### Finding a crystal with a given elastic constant C44 among crystals of the CsCl type

Using PET-OMAD-S in UPET, we calculate the elastic constant C44 of 13 crystals of the CsCl type one at a time until we find one that reaches 37.38 GPa within 2.00 GPa.

The table below gives the volume per atom of every candidate, taken from earlier calculations.

| candidate | volume per atom (Å³) |
|---|---|
| ScIr | 16.2 |
| LaHg | 28.2 |
| TiRe | 14.7 |
| TiRu | 14.1 |
| HfRu | 16.5 |
| ZrRu | 16.8 |
| BeAu | 12.6 |
| TiCu | 14.0 |
| LuPd | 19.6 |
| CaTl | 28.0 |
| ScAg | 19.3 |
| YTl | 26.0 |
| InAg | 20.1 |

Since earlier results for crystals of the CsCl type mostly pair a larger volume per atom with a lower elastic constant C44, we can use the volume per atom to steer the search among these candidates.

Our first choice is ScIr, for which we obtain 86.97 GPa. Since the result is too high, YTl comes next. Its volume per atom of 26.0 Å³ is larger. The calculation gives 38.15 GPa. With this result inside the tolerance, we have found the crystal we were looking for.